# Adjusting the biaxial strain in the (0001) plane to obtain a given density of states near the Fermi level in Rh3Pb2S2 (R-3m)

The aim here is to find the biaxial strain in the (0001) plane that gives Rh3Pb2S2 (R-3m) a density of states near the Fermi level of 0.536 states/eV per atom within 0.006 states/eV per atom. All calculations were done with LDA in SIESTA. Only -2, -1, 0, +1 and +2 % can be used as settings.

The first run, at 0 %, gives 0.503 states/eV per atom. The value is too low. Since one run alone does not indicate the direction, I tried -2 % next and obtained 0.451 states/eV per atom. Drawing a straight line through the two most recent results puts the target at roughly +1.3 %. The nearest setting I can use is +1 %. It gives 0.534 states/eV per atom. This falls within the tolerance, which ends the search after three runs.